## Data for TiSn3Se6S2 (P3m1): volume per atom against pressure

The pressure at which the volume per atom of TiSn3Se6S2 (P3m1) comes to 23.346 Å³, within 0.200 Å³, is sought. Calculations were performed with PBE+D3(BJ) in VASP. No settings other than 0, 1.5, 3 and 4.5 GPa were considered in the calculations.

A first run is made at 0 GPa. It gives 23.776 Å³.
The next run used 3 GPa, which gave 22.137 Å³. This setting was chosen on the side indicated by physics, since pressure lowers the volume per atom and the preceding value was too high.
Since the target falls between the results at 0 GPa and 3 GPa, the next run is made at 1.5 GPa, between the two. It yields 22.819 Å³.
Although 23.346 Å³ is bracketed by the results for 0 GPa and 1.5 GPa, which are neighbouring settings, neither result is close enough to it. No finer setting is available. The best result is 23.776 Å³, for 0 GPa, and linear interpolation puts the target at about 0.7 GPa.